Among 16 crystals of three elements, one is sought whose shear modulus is 40.13 GPa within 5.00 GPa. Calculations with PET-OMat-S in UPET are run on one candidate after another.

For reference, the table below gives the volume per atom of the candidates, taken from earlier calculations.

| candidate | volume per atom (Å³) |
|---|---|
| ZrTaSi4 (F222) | 15.612 |
| Zn5Se2S3 (I-4m2) | 21.521 |
| TiSiO4 (Cmmm) | 9.360 |
| Ta3AlRu2 (P4/mmm) | 16.439 |
| BeSO4 (I-4) | 12.313 |
| EuSnN2 (P3m1) | 18.474 |
| Sn5Se4S (R-3m) | 27.192 |
| WMoN2 (I4mm) | 11.726 |
| CaZn3Pd2 (Cmmm) | 17.887 |
| Sc3GaN4 (R-3m) | 11.098 |
| CrMo2N3 (Cmc2_1) | 9.543 |
| VFe5Co4 (P4/mmm) | 11.587 |
| TaW5N6 (Cm) | 10.469 |
| MnAlCo2 (Pm-3m) | 11.566 |
| Sc2TeSe (R-3m) | 23.059 |
| Rh2SiGe (Pmn2_1) | 14.761 |

The choice is guided by earlier results for crystals of three elements. There, crystals with a larger volume per atom mostly had a lower shear modulus.

The first candidate is Sn5Se4S. Its shear modulus comes out at 22.63 GPa. The last result sits below the target. Next comes Sc2TeSe, with its smaller volume per atom of 23.059 Å³, and it gives 33.05 GPa. The linear estimate is a volume per atom of about 20.251 Å³. Zn5Se2S3, whose volume per atom is 21.521 Å³, comes nearest and gives 30.65 GPa. The result for Zn5Se2S3 moved away from the target, against the rule of thumb. So the volume per atom is not all that counts. Since the result is too low, we turn to EuSnN2, which has a smaller volume per atom (18.474 Å³). It gives 18.74 GPa. With EuSnN2 the result moved further from the target, so the volume per atom is only a rough guide. We continue. Since the result is too low, we turn to Ta3AlRu2, which has a smaller volume per atom (16.439 Å³). It gives 80.28 GPa. By a linear estimate, the target needs a volume per atom of about 17.767 Å³. Among the remaining crystals, CaZn3Pd2 is closest at 17.887 Å³. Its result is 37.54 GPa. Found it after six runs. The search ends.